## Tuning the density of LaH2F (P6/mmm) by share of La replaced by Y

This entry tracks a search for the share of La replaced by Y that brings the density of LaH2F (P6/mmm) to 4.0 g/cm³, within 0.1 g/cm³, using SevenNet-l3i5 calculations in SevenNet. Calculations are available only at the following settings: 0, 33.3, 66.7 and 100 %.

Starting from 33.3 %, the first result is 3.8 g/cm³. This falls short of the target, but a single run cannot tell which way to go. A second run at 100 % gives 3.2 g/cm³. From the last two runs, a linear estimate places the target at about 11 %. At 0 %, the closest available setting, the result is 4.0 g/cm³. That is close enough to the target of 4.0 g/cm³, and the search ends.